# Exercise: tuning the lattice parameter c of HgZnTe2 (P-4m2) through the share of Te replaced by Bi

Exercise: find the share of Te replaced by Bi for which the lattice parameter c of HgZnTe2 (P-4m2) equals 6.60 Å to within 0.01 Å. We use PET-OMAD-S, as implemented in UPET. Runs are possible only at the settings 0, 6.25, 12.5 and 25 %.

A first calculation at 6.25 % yields 6.35 Å. This is too low. One run alone does not tell us which way to go, so we try 0 %. It gives 6.33 Å.

The direction was wrong. We switch to the other side and try 12.5 %. This gives 6.40 Å. That step was in the right direction, but too short. The next run is at 25 %. It yields 6.60 Å. The result agrees with the target 6.60 Å within the tolerance. We stop after four runs.